Protocol: setting the mean nearest-neighbour distance of Si2GeC3 (P6_3mc) through the biaxial strain in the (11-20) plane

At which biaxial strain in the (11-20) plane does the mean nearest-neighbour distance of Si2GeC3 (P6_3mc) reach 1.9315 Å, within 0.0010 Å? This is answered by calculations with GFN1-xTB in tblite. Calculations are available only at the following settings: -2.4, -1.6, -0.8 and 0 %.

At 0 %, the starting point, the calculation gives 1.9413 Å. So far the result is too high. It is known that stretching a crystal usually moves its atoms apart. The search therefore continues with -1.6 %, and the calculation returns 1.9217 Å.

Assuming a straight-line dependence through the last two runs, the target would be met at about -0.80 %. At -0.8 %, the nearest available setting, the result is 1.9313 Å. The result lies close enough to the target of 1.9315 Å, and the search stops after three runs.